**Screening of crystals of space group R3c for effective electron mass**

The search seeks, among 10 crystals of space group R3c, one with an effective electron mass of 1.32 mₑ to within 0.04 mₑ, calculating each candidate in turn with PBE in CP2K.

The table lists the band gap of each candidate as obtained in earlier calculations.

| candidate | band gap (eV) |
|---|---|
| LiVS3 | 0.383 |
| ScInO3 | 2.582 |
| LaAlSe3 | 2.056 |
| FeSbO3 | 1.119 |
| TiRuO3 | 0.402 |
| LuAlO3 | 5.063 |
| ZrZnO3 | 3.565 |
| NbCuO3 | 0.853 |
| HfZnO3 | 3.431 |
| YGaO3 | 3.278 |

For crystals of space group R3c, earlier results indicate that the effective electron mass mostly falls as the band gap rises: a larger band gap usually means a smaller effective electron mass. This informs the selection. The first calculation, of LaAlSe3, yields 0.57 mₑ. Too low, so the search turns to a smaller band gap, choosing NbCuO3 (0.853 eV), which gives 1.33 mₑ. This meets the target of 1.32 mₑ within the tolerance, so the crystal is the one looked for.